The strain along a shortest lattice vector under uniaxial stress at which WMoS4 (single layer) attains a given minimum direct gap

The question is at which strain along a shortest lattice vector under uniaxial stress the minimum direct gap of WMoS4 (single layer) reaches 1.68 eV, within 0.01 eV. Calculations with PBE in VASP 6.6.1 provide the answer. Calculations are available only at -1.5, -0.75, 0, +0.75 and +1.5 %, so the search is confined to these settings.

The value obtained at 0 %, the starting point, is 1.71 eV. This is too high, and a single run does not show in which direction to move, so a second calculation is made at -0.75 %. It gives 1.74 eV. According to a linear estimate from the last two runs, the target lies near +0.75 %. At +0.75 %, the nearest setting available, the calculation yields 1.68 eV. That result falls within the tolerance, which brought the search to an end.